**Finding the biaxial strain in the (100) plane that gives MoSeS (Cm) the band gap we want**

Suppose we want the band gap of MoSeS (Cm) to be 0.598 eV, give or take 0.010 eV. What biaxial strain in the (100) plane is needed? Calculations with vdW-DF2, using SIESTA, will tell us. A separate method, PBE+D3(BJ), was used to relax the crystal structures before these calculations were run. Runs are possible at 0, +0.5, +1 and +1.5 %, and at no other settings in between or beyond these.

Our first calculation is at 0 %. The result is 0.703 eV. Our first run sat at one end of the range of settings, and the value it gave was too high. The only way forward is towards the other end, so we try +1 % next and obtain 0.594 eV. That falls within the tolerance, and the search is complete. An interpolation between the runs suggests that exactly 0.598 eV lies at about +0.963 %.